To find the pressure at which ZrGePb2N4 (Cm) has a volume per atom of 14.7 Å³ within 0.1 Å³, runs at several settings are calculated with PBEsol in VASP. Calculations are available only at 0, 5, 10, 15 and 20 GPa.

At 0 GPa, the first calculation gives 16.2 Å³. So far the value is too high. It is known that pressure lowers the volume per atom, and this points to 5 GPa as the next setting. The calculation there gives 15.4 Å³. By a linear estimate from the last two runs, the target lies at about 9.4 GPa. The closest setting that can be used is 10 GPa, and it gives 14.7 Å³. That is close enough to the target of 14.7 Å³, and the search stops here.